Exercise: which of 13 films that contain arsenic has an ionisation energy of 5.085 eV, within 0.020 eV? The ionisation energy is calculated one candidate at a time with PBE in the unnamed plane-wave code. The band gap of each candidate is known from earlier calculations and is listed below.

```
candidate           crystal structure                    film  band gap (eV)
Al4GaAs4P(11-20)                  R3m                   8.0 Å           1.17
GaInAsP(11-20)                    R3m                   8.3 Å           1.20
AlGa2In2As5(11-20)                R3m                   6.3 Å           0.45
Al2AsP(110)                         –  8 Å, As at the surface           1.22
Al6SbAs3P2(010)                    Cm                  18.2 Å           1.29
GaIn2Sb2As(010)                    Cm                   4.5 Å           1.16
Al2InAs3(010)                    Imm2                  12.4 Å           0.91
Ga2InAs2P(11-20)                 P3m1                  10.3 Å           0.94
AlInSbAs(11-20)                  P3m1                  10.8 Å           0.82
Al3Ga3Sb2As4(010)                  Cm                  18.8 Å           0.64
Al2Ga2AsN3(010)                    Cm                   8.4 Å           0.93
Ga4SbAsP2(11-20)                  R3m                   6.1 Å           0.32
AlIn4Sb3As2(11-20)                R3m                   6.8 Å           0.36
```

The choice is guided by a trend seen in earlier results for films that contain arsenic: a larger band gap mostly comes with a higher ionisation energy.

We begin with AlIn4Sb3As2(11-20) and obtain 4.776 eV.

The result falls short of the target. We therefore choose Al2InAs3(010), whose band gap is larger (0.91 eV), and obtain 5.132 eV.

Drawing a straight line through the last two points gives a target band gap of about 0.84 eV. The candidate closest to this is AlInSbAs(11-20), with 0.82 eV. It yields 4.955 eV.

The search stops here after three runs. The rule and the data collected up to this point place the band gap of the wanted crystal between 0.82 eV and 0.91 eV, and none of the remaining candidates falls in that range. Of all results, Al2InAs3(010)'s value of 5.132 eV came closest.